## Finding the biaxial strain in the (001) plane at which MgZnF4 (Cmmm) has the mean nearest-neighbour distance we want

Which biaxial strain in the (001) plane brings the mean nearest-neighbour distance of MgZnF4 (Cmmm) to 2.0448 Å? We accept anything within 0.0020 Å. To find out, we run PBE in GPAW. The catch is that runs exist for -2, -1, 0, +1 and +2 % and for nothing in between.

First try: 0 %. That gives 2.0297 Å. Right now we are too low. From physics, stretching a crystal usually moves its atoms apart. So the next run should use +1 %. That run gives 2.0378 Å. From a straight line through the last two runs, the target sits at roughly +1.9 %. Running at +2 %, the closest option, gives 2.0441 Å. The target of 2.0448 Å is met. The setting is +2 %, with 2.0441 Å.